The question is which of 12 crystals of space group P4/mmm reaches a mean nearest-neighbour distance of 2.0996 Å, within 0.0200 Å. Candidates are calculated one after another using PBEsol in CP2K 2026.2.

The mean atomic mass is already known for every candidate and is listed below.

```
candidate,mean atomic mass (u)
TaNbC2,74.47
AlRh2Mo,82.19
TaCo2Ru,99.97
TiSnPb2O6,67.70
LuInN2,79.45
Ba2TaBiO6,76.06
Sr2ScTaO6,49.71
YScAs2,70.93
TaSnPb2O6,81.01
Ti2CoCu,54.55
Ba2ScTaO6,59.66
RbScHf2O6,58.34
```

Guide for the choice: in earlier results for crystals of space group P4/mmm, mean atomic mass and mean nearest-neighbour distance mostly rise together, a higher mean atomic mass with a larger mean nearest-neighbour distance.

Starting with Ba2ScTaO6: 2.1647 Å. That is too high, so the next candidate should have a lower mean atomic mass: RbScHf2O6, with 58.34 u, which gives 2.1082 Å. The search ends here, with this crystal as the answer.